### Finding the pressure at which TiTaO4 (Cmmm) reaches a target density

I search for the pressure that brings the density of TiTaO4 (Cmmm) to 7.53 g/cm³ ± 0.01 g/cm³, calculating with PBEsol in VASP 6.6.1. I can run calculations only at the following settings: 0, 2.5, 5, 7.5 and 10 GPa.

I start at 0 GPa and obtain 7.30 g/cm³. Result so far: too low. It is known that pressure raises the density, which points to 5 GPa. That run gives 7.46 g/cm³.

The linear estimate from the last two runs is about 7.2 GPa. I run the closest setting, 7.5 GPa, and get 7.53 g/cm³. That meets the target: at 7.5 GPa, the value is 7.53 g/cm³, after three runs.

Table of runs, in order of execution:

```json
[
  {"pressure (GPa)": 0, "density (g/cm³)": 7.30},
  {"pressure (GPa)": 5, "density (g/cm³)": 7.46},
  {"pressure (GPa)": 7.5, "density (g/cm³)": 7.53}
]
```